At which biaxial strain in the (0001) plane does the elastic constant C13 of GaBAs2 (R3m) come to 51 GPa, within a tolerance of 1 GPa? This is established through calculations with PBEsol using Quantum ESPRESSO. The set of permitted settings comprises -2.25, -1.5, -0.75 and 0 % and nothing beyond these.

The search begins at 0 %, where the result is 43 GPa.

A result below the target at the outermost setting leaves only one direction open for the search. The calculation proceeds to -0.75 %, which gives 45 GPa.

Although the previous step moved toward the target, it fell short. The search continues further at -1.5 %, which yields 51 GPa.

The value falls within the accepted tolerance, which brings the search to an end after three runs.